## Finding a crystal with a set density among crystals of space group Pm

Which of 11 crystals of space group Pm has a density of 4.14 g/cm³, within 0.30 g/cm³? The search answers this by calculating one candidate at a time with PET-MAD-S 1.6 in UPET. The table below lists the known mean atomic mass of each candidate.

<table>
<tr><th>candidate</th><th>mean atomic mass (u)</th></tr>
<tr><td>Si5SnC6</td><td>28</td></tr>
<tr><td>AlAgTe2</td><td>98</td></tr>
<tr><td>LiAg5Pb2</td><td>120</td></tr>
<tr><td>Ga4SbAs2P</td><td>73</td></tr>
<tr><td>Al2RhRu</td><td>64</td></tr>
<tr><td>Ge2TeS</td><td>76</td></tr>
<tr><td>ZrSi2Ge3N8</td><td>34</td></tr>
<tr><td>Zr3TaSi3Ge</td><td>76</td></tr>
<tr><td>ZrHf3SiCN2</td><td>87</td></tr>
<tr><td>Al3InAsPN2</td><td>41</td></tr>
<tr><td>ZrIr3Si3Ge</td><td>103</td></tr>
</table>

Within crystals of space group Pm, the density is mostly higher where the mean atomic mass is higher. This rule from earlier results directs the search.

Al2RhRu is calculated first. It gives 8.08 g/cm³. The target is lower than this. A lower mean atomic mass is needed. Si5SnC6, with 28 u, yields 4.07 g/cm³. Si5SnC6 meets the target with 4.07 g/cm³. The search took two runs.